Among 13 crystals of four elements, we look for one with a transverse speed of sound of 3.3 km/s, within 0.1 km/s. Each candidate is calculated in turn, using PET-OMAD-S in UPET. From earlier calculations, the candidates have these values of mean nearest-neighbour distance:

```
candidate,structure,mean nearest-neighbour distance (Å)
Sc2AlIn3N6,C2/m,2.17
AlInSbAs,P3m1,2.56
Al3Ga2Sb4As,Cm,2.58
HfTaVC2,R3m,2.15
Al2GaInP4,P-42m,2.39
HfTi2SiC4,P3m1,1.98
TiNiRuSi2,I-4m2,2.40
Y2GaSn2As,Amm2,2.93
ZnHg7Te5Se3,R3m,2.70
Y4Sb2AsP,P2/m,2.90
In3SbTe5Se,Cm,2.86
Li2In2Te3S,C2,2.55
Al3SbAsP,Imm2,2.46
```

In earlier results for crystals of four elements, candidates with a larger mean nearest-neighbour distance have mostly had a lower transverse speed of sound, which points the search in a useful direction.

For the first candidate, Al3Ga2Sb4As, the calculation gives 2.5 km/s. The value is below the target, so we turn to a crystal with a smaller mean nearest-neighbour distance. For Al2GaInP4, at 2.39 Å, the result is 3.3 km/s. That matches 3.3 km/s within the tolerance, so this crystal is the one sought, found after two runs.